We seek the biaxial strain in the (0001) plane at which NiPtTe2 (R3m) has a Fermi velocity of 6.796 ×10⁵ m/s, within 0.020 ×10⁵ m/s. The answer comes from PBE+D3(BJ) calculations in VASP. The available settings are 0, +0.75, +1.5 and +2.25 %. No others can be used.

A first run at 0 % gives 6.995 ×10⁵ m/s. The search started from an extreme setting. That run gave a value that was too high. All remaining settings therefore lie on one side. The next choice was +0.75 %, which gave 6.904 ×10⁵ m/s.

Drawing a straight line through the last two results gives about +1.64 %. The run at +1.5 %, the nearest setting, yields 6.803 ×10⁵ m/s. This is close enough to the target of 6.796 ×10⁵ m/s. The search stops here.

The table below lists all runs in the order they were made.

| strain (%) | mean Fermi velocity (×10⁵ m/s) |
|---|---|
| 0 | 6.995 |
| 0.75 | 6.904 |
| 1.5 | 6.803 |